### Selecting from films that contain palladium by maximum atomic spin moment

For 9 films that contain palladium, PBEsol calculations in the unnamed plane-wave code determine the maximum atomic spin moment one crystal at a time until one matches 3.783 μB within 0.100 μB. Each candidate already has a density of states near the Fermi level from earlier calculations. The table collects these values.

```
candidate           crystal structure                    film  DOS within 0.2 eV of the Fermi level (states/eV per atom)
V8Pd5Pt5(001)                       –  7 Å, Pt at the surface                                                        1.1
Mn2Ni3Pd(100)                       –  8 Å, Mn at the surface                                                        0.9
Fe3NiPdPt(010)                   Amm2                   5.5 Å                                                        0.9
Ni6AuPd(110)                        –  8 Å, Au at the surface                                                        1.6
Ni4Pd(10-11)                     R-3m                   8.8 Å                                                        1.6
Ni3Pd(110)                          –  8 Å, Pd at the surface                                                        1.7
MnPdGe(10-10)                   P-62m                   4.1 Å                                                        0.6
Mn2FeCuPd2Si2(110)                  –  8 Å, Cu at the surface                                                        0.5
NiAuPd2(110)                        –  8 Å, Au at the surface                                                        1.4
```

For films that contain palladium, earlier results link a higher density of states near the Fermi level to a smaller maximum atomic spin moment in most cases, and the choice of the next candidate follows this trend.

The search begins with Ni4Pd(10-11), which gives 0.824 μB. The result falls short of the target. We pick MnPdGe(10-10), with a lower density of states near the Fermi level of 0.6 states/eV per atom, and obtain 3.730 μB. This crystal reaches the target of 3.783 μB within the tolerance, and the search stops.